Tuning the band gap of NaCl (rock salt) by varying the pressure

The task is to find the pressure at which NaCl (rock salt) has a band gap of 6.771 eV, within 0.030 eV. For this, calculations are made with r2SCAN in VASP 6.6.1. The choice of settings is limited, since a run can be set up only at 0, 2, 4 and 6 GPa.

At 0 GPa, the first run gives 6.073 eV. A value that is too low was found at the first setting, which lies at the edge of the available range. All remaining candidates are on one side of it. 4 GPa is therefore chosen, and the result is 6.540 eV. From the last two runs, a straight line gives about 6.0 GPa for the target. The closest available setting, 6 GPa, is chosen, and 6.759 eV is found. The target is therefore met within the tolerance, and the search ends here after three runs.